AlSiCN (P3m1): mean nearest-neighbour distance against share of Al replaced by In

The target is a mean nearest-neighbour distance of 1.8493 Å for AlSiCN (P3m1), within 0.0020 Å. The setting to vary is the share of Al replaced by In. Each run uses PBEsol in Quantum ESPRESSO. The choice of setting is limited to 0, 33.3, 66.7 and 100 %.

At 66.7 %, the first run gives 1.8803 Å. Too high, and one run gives no direction. A second run follows at 33.3 %. It gives 1.8652 Å.

The last step helped, but more is needed. So the next run is at 0 %. It gives 1.8493 Å. The value lies within the tolerance, so we stop.